## Finding the pressure that gives CoSn (P6/mmm) the wanted lattice parameter a

Using VASP with PBEsol, I searched for the pressure at which the lattice parameter a of CoSn (P6/mmm) comes to 5.20 Å, within 0.01 Å. The runs are limited to the following settings: 0, 5, 10 and 20 GPa.

The first calculation, at 5 GPa, gives 5.16 Å. Pressure usually shortens the lattice parameters. Given that the value is too low, 0 GPa is the sensible next setting, and it gives 5.22 Å. No setting hits the target. 0 GPa and 5 GPa are neighbours and their results bracket 5.20 Å, yet both fall outside the tolerance. Best of the two is 0 GPa at 5.22 Å. Interpolating linearly, the target would be reached near 1.7 GPa.